## Finding a target minimum direct gap within crystals that contain copper

Which of 8 crystals that contain copper has a minimum direct gap of 2.193 eV, within 0.060 eV? Candidates are calculated one by one with MGGAC in VASP. Before these calculations, all structures had been relaxed with r2SCAN.

The mean atomic mass is already known for every candidate:

| candidate | mean atomic mass (u) |
|---|---|
| SrCuAs (P6_3/mmc) | 75 |
| ZnCu2SiS4 (Pmn2_1) | 44 |
| Y2InCu3O6 (C2/m) | 48 |
| CuInS2 (P-4m2) | 61 |
| CuCSN (P6_3mc) | 30 |
| CuInS2 (I-42d) | 61 |
| BaCu2O2 (I4_1/amd) | 59 |
| YCuS2 (P-4m2) | 54 |

Earlier results for crystals that contain copper show that a higher mean atomic mass mostly goes with a smaller minimum direct gap. This guides the choice.

1. The first candidate is CuInS2 (I-42d). Its minimum direct gap comes out as 0.654 eV.
2. To bring the value up, the next candidate has a lower mean atomic mass: ZnCu2SiS4 (44 u). It returns 2.192 eV.

Done in two runs: this crystal is the one that was looked for.